We want to find the share of K replaced by Na at which KHS (Pmc2_1) has a refractive index at 589 nm of 1.689, give or take 0.005. To find it, we run PBEsol (shifted to the HSE06 gap) in VASP. We can only run the calculation at a fixed set of settings, namely 0, 25, 75 and 100 %.

Starting at 25 %, the result is 1.618. That's under the target, and a single run doesn't show the direction. So we try 75 %, and that gives 1.667. If we draw a straight line through the last two runs, it reaches the target at about 97 %. The nearest setting we can use is 100 %, and that gives 1.688. This is close enough to the target of 1.689, and we can stop.